In this exercise we ask at which strain along [100] under uniaxial stress the volume per atom of Na2CaIN (P4/mmm) reaches 23.698 Å³, within 0.050 Å³. We answer the question with PET-OMat-S calculations in UPET. Only -3, -1.5, 0, +1.5 and +3 % are available as settings for the runs, and any answer must be chosen from among them.

The first calculation, at 0 %, yields 23.388 Å³. Since the value is too low and stretching a crystal usually gives it more volume, there is no need to test settings on the other side. The next run, at +1.5 %, produces 23.610 Å³.

That moved us towards the target without reaching it, so the next run is further on, at +3 %. It gives 23.838 Å³. The search ends without a match. The neighbouring settings +1.5 % and +3 % give results on either side of the target of 23.698 Å³, but neither falls within the tolerance. The closer of the two is +1.5 %, with 23.610 Å³, and a straight line between the two results would reach the target at about +2.1 %.